**Search over biaxial strain in the (0001) plane for a target density of MgZnO2 (P3m1)**

This search looks for the biaxial strain in the (0001) plane at which MgZnO2 (P3m1) reaches a density of 4.262 g/cm³, within 0.006 g/cm³. I ran the calculations with rigid-ion Morse in LAMMPS 22 Jul 2025. In this setup, runs are possible only at -3, -1.5, 0 and +1.5 %.

At +1.5 %, the first result was 4.251 g/cm³. At this point the result is too low. I know that stretching a crystal usually lowers its density, so the next setting to try is -1.5 %. It gave 4.308 g/cm³. Since -1.5 % and +1.5 % bracket the target, I tried 0 %, between them, and got 4.265 g/cm³. The result lies within the tolerance of the target, so no further runs are needed.